This search varies the pressure for MnTe (NiAs type) until its lattice parameter c comes within 0.008 Å of 6.184 Å. Each run uses PBEsol in VASP. Runs are possible only at 0, 1, 2 and 3 GPa.

A run at 0 GPa opens the search with 6.240 Å.
The value so far is too high. Since pressure usually shortens the lattice parameters, the next run uses 1 GPa. It gives 6.184 Å.
The result is close enough to the target of 6.184 Å. The search stops here.